The aim here is to find the pressure at which the volume per atom of ScVSbP (P6_3mc) reaches 16.262 Å³, to within 0.100 Å³. This was done with calculations using PW91 in VASP. Only a fixed set of settings was available for the calculations, namely 0, 5, 10, 15 and 20 GPa, so the answer has to be one of these.

Starting at 15 GPa gives a value of 16.717 Å³. It is known that pressure lowers the volume per atom. As the result up to this point was too high, this pointed towards 20 GPa, which gave 16.237 Å³. This is within the tolerance, so the search ended here.